The task is to find which of 11 crystals that contain silver has a bulk modulus of 185.3 GPa, to within 7.0 GPa. Calculations with PBEsol in the unnamed plane-wave code give the bulk modulus of one candidate at a time. For each candidate, earlier calculations already provide the formation energy. The following table summarises these values.

| candidate | structure | formation energy (eV/atom) |
|---|---|---|
| MnAg | CsCl type | 0.4154 |
| MgAg2SnSe4 | I-42m | -0.4414 |
| Cu2AgRu | P3m1 | 0.2894 |
| Sc2CuAgS4 | I-4 | -1.1483 |
| AlAg7 | Fm-3m | -0.0515 |
| Li4CuAg3S4 | I-42m | -0.6883 |
| Ag2PtIr | P4/mmm | 0.3350 |
| Al4Co2AgRu | I4/mmm | -0.4781 |
| AgMo3 | Cu3Au type | 0.3810 |
| AgPt3 | Cu3Au type | 0.0316 |
| Ag4TeSe5 | I4/m | -0.0545 |

Earlier results indicate that, within crystals that contain silver, the bulk modulus is mostly higher where the formation energy is higher. This trend guides the selection.

A calculation for Ag2PtIr, the first candidate, yields 203.7 GPa. That is too high, so the next candidate has a lower formation energy: Cu2AgRu, at 0.2894 eV/atom. It gives 184.6 GPa. This matches the target of 185.3 GPa, and the search stops after two runs.